Our question concerns Al (P6_3/mmc): which pressure yields a mean nearest-neighbour distance of 2.7825 Å within 0.0060 Å? We proceed by running LDA calculations in VASP. Calculations are available only at 0, 1.5, 3 and 6 GPa, so the answer has to be one of these settings.

Starting at 0 GPa, we find 2.8107 Å.

1.5 GPa is the next choice: the value is too high, and pressure usually brings the atoms closer together. It yields 2.7956 Å.

A linear estimate based on the last two results gives about 2.8 GPa. The closest setting available is 3 GPa, and there the result is 2.7944 Å.

The step helped but was too small, so we continue to 6 GPa and find 2.7658 Å.

Neither 3 GPa nor 6 GPa gives a result within the tolerance, although 2.7825 Å lies between their results and the two are adjacent settings. The best we can report is 3 GPa, with 2.7944 Å. A linear estimate places the target near 4.2 GPa.

For reference, the table below gathers all the runs, in the order in which they were made.

| pressure (GPa) | mean nearest-neighbour distance (Å) |
|---|---|
| 0 | 2.8107 |
| 1.5 | 2.7956 |
| 3 | 2.7944 |
| 6 | 2.7658 |